**The band gap of crystals of four elements: locating a match**

Among 13 crystals of four elements, which one has a band gap of 1.771 eV (within 0.080 eV)? We compute candidates singly with PBE+D3(BJ) in Quantum ESPRESSO 7.5. A relaxation with PBE provides the crystal structures used here.

Each candidate comes with a known mean atomic mass, listed below.

| candidate | structure | mean atomic mass (u) |
|---|---|---|
| KZn4AsO3 | P-6m2 | 47.06 |
| Mg3CdSeS3 | Amm2 | 45.06 |
| Al2GaInO6 | Cm | 33.45 |
| SiGe4SnN8 | Pm | 39.24 |
| AlGaIn4N6 | Cm | 53.34 |
| Cd3HgSe2S2 | Pm | 94.99 |
| Ca2CuBiO4 | P4/mmm | 52.08 |
| Cd3HgTe2Se2 | P3m1 | 118.87 |
| AlGaIn2P4 | Pm | 56.28 |
| Mg3Zn4CdTe8 | Pm | 91.73 |
| KZn4SbO3 | P-6m2 | 52.26 |
| Al4SbAs2P | Pm | 51.31 |
| AlGa2InSb4 | P-4m2 | 96.04 |

For crystals of four elements, earlier results link a higher mean atomic mass mostly to a smaller band gap. We pick candidates with this in mind. Al2GaInO6 comes first. Its band gap is 2.149 eV. The result exceeds the target. Next comes KZn4AsO3, whose mean atomic mass is higher at 47.06 u, and it yields 0.000 eV. Fitting a straight line to the last two results places the target at a mean atomic mass of about 35.84 u. SiGe4SnN8, at 39.24 u, is the closest of those left, and its result is 1.728 eV. The result satisfies the target 1.771 eV, so the search ends here. It takes three runs.